**The pressure at which SrAl2Si2 (P-3m1) reaches a chosen mean nearest-neighbour distance**

At which pressure does the mean nearest-neighbour distance of SrAl2Si2 (P-3m1) reach 2.6338 Å, within 0.0020 Å? Calculations with AM05 in SIESTA answer this. We are restricted to runs at 0, 1, 2 and 3 GPa.

We start at 0 GPa. The result is 2.6462 Å.

The value so far is too high. Since pressure usually brings the atoms closer together, the next setting to try is 1 GPa, which gives 2.6339 Å. This is within the tolerance of the target, so the search ends here.